Calculations with PBE+D3(BJ), performed in the unnamed plane-wave code for one candidate at a time, are used to find which of 10 crystals of two elements has a band gap of 1.3 eV to within 0.1 eV.

Earlier calculations provide the mean nearest-neighbour distance for every candidate, as given in the following table.

```
candidate  structure  mean nearest-neighbour distance (Å)
HfO2          Pca2_1                                 2.07
PbO           P4/nmm                                 2.34
NbTe2       P6_3/mmc                                 2.79
ZrSe3         P2_1/m                                 2.56
VSe2       CdI2 type                                 2.47
InS        NiAs type                                 2.82
TiO2        P4_2/mnm                                 1.95
As2S3           C2/m                                 2.38
MgSe2         I4/mmm                                 2.64
NbBr4           C2/m                                 2.54
```

Among crystals of two elements, a larger mean nearest-neighbour distance has in earlier results mostly gone with a smaller band gap, and the selection is guided accordingly.

The first calculation, for HfO2, gives 4.4 eV.

As the result exceeds the target, the next candidate should have a larger mean nearest-neighbour distance. MgSe2, at 2.64 Å, is chosen and yields 0.0 eV.

A linear estimate from the two latest results gives a mean nearest-neighbour distance of approximately 2.47 Å. Of the candidates not yet calculated, VSe2 lies nearest at 2.47 Å, and it yields 0.0 eV.

Since the result is too low, the search moves to a smaller mean nearest-neighbour distance. The candidate PbO, whose mean nearest-neighbour distance is 2.34 Å, gives 1.3 eV.

This crystal therefore meets the target of 1.3 eV, and the search concludes after four runs.